The question is which biaxial strain in the (100) plane gives Sc2TeS2 (Immm) a band gap of 0.353 eV, to within 0.007 eV. I answered it with PBEsol calculations in Quantum ESPRESSO. Runs are only available at 0, +1.5, +3 and +4.5 %.

Starting at 0 %: 0.487 eV. The value from the first run, at the edge of the available settings, is too high. That leaves one direction only, and +1.5 % gives 0.440 eV. The last two runs, joined by a straight line, put the target near +4.3 %. The closest available, +4.5 %, gives 0.355 eV. That meets the target of 0.353 eV within the tolerance, so no further runs are needed.

The table lists every run from above in the order it was made.

| strain (%) | band gap (eV) |
|---|---|
| 0 | 0.487 |
| 1.5 | 0.440 |
| 4.5 | 0.355 |